# Finding the pressure that gives In (I4/mmm) the wanted mean nearest-neighbour distance

The aim here is to find the pressure at which In (I4/mmm) has a mean nearest-neighbour distance of 3.2669 Å, within 0.0090 Å. The calculations use PBE in SIESTA. Keep in mind that results exist only at 0, 2, 4 and 8 GPa.

We start at 2 GPa, which gives 3.3070 Å.

The value so far is too high. Since pressure usually brings the atoms closer together, the next setting to try is 4 GPa, which gives 3.2685 Å. This is close enough to the target of 3.2669 Å, and the search ends after two runs.